We want to find the biaxial strain in the (100) plane that brings the maximum zone-centre phonon frequency without LO shift of Zr3HfO8 (Pmm2) to 711.6 cm⁻¹, give or take 0.9 cm⁻¹, using PET-MAD-S 1.6+D3(BJ) in UPET. Runs can be done at -1.6, -0.8, 0, +0.8 and +1.6 %, but not at any setting in between or beyond.

The first run, at 0 %, gives 703.1 cm⁻¹. The value is below the target, but one run alone cannot tell us which way to move. A second run at +0.8 % gives 698.6 cm⁻¹. A straight line through the last two runs reaches the target at about -1.51 %. The nearest available setting is -1.6 %, which gives 711.4 cm⁻¹. That is close enough to the target of 711.6 cm⁻¹, so the search ends after three runs.